# Searching crystals that contain zirconium for a chosen maximum zone-centre phonon frequency without LO shift

In this example, the question is which of 16 crystals that contain zirconium has a maximum zone-centre phonon frequency without LO shift of 244.7 cm⁻¹, within 20.0 cm⁻¹. We calculate the maximum zone-centre phonon frequency without LO shift for one candidate at a time, using r2SCAN in VASP 6.6.1. Before we start, let's look at the volume per atom of each candidate, as found in earlier calculations.

| candidate | structure | volume per atom (Å³) |
|---|---|---|
| ZrSiO4 | F-43m | 23.361 |
| Zr2Rh | I4/mcm | 19.875 |
| Zr2Au | I4/mmm | 21.129 |
| Zr2Fe | I4/mcm | 18.554 |
| ZrMo2 | cubic Laves | 18.290 |
| MgZr | WC type | 22.203 |
| ZrPdSi | Pnma | 16.427 |
| ZrHfN2 | P4/mmm | 11.773 |
| ZrTaCo4Si4 | Cmmm | 12.851 |
| Sr2ZrPbO6 | Fm-3m | 14.691 |
| SrZrN2 | R-3m | 14.617 |
| ZrP | rock salt | 18.504 |
| ZrIrSb | half-Heusler | 21.150 |
| ZrTa2 | cubic Laves | 20.202 |
| Ba2ZrTiO6 | Fm-3m | 13.763 |
| Zr3Ag | Cu3Au type | 21.276 |

For crystals that contain zirconium, earlier results show a common pattern: when the volume per atom is larger, the maximum zone-centre phonon frequency without LO shift is mostly lower. Let's use that to pick candidates.

1. Starting with ZrPdSi, the calculation yields 360.3 cm⁻¹.
2. Because the result is too high, we choose ZrMo2, whose volume per atom of 18.290 Å³ is larger. Its result is 325.6 cm⁻¹.
3. From the last two results, a linear estimate points to a volume per atom of roughly 22.633 Å³. We try MgZr, whose volume per atom of 22.203 Å³ is nearest, and obtain 233.6 cm⁻¹.

Here we have found the crystal we wanted, after three runs.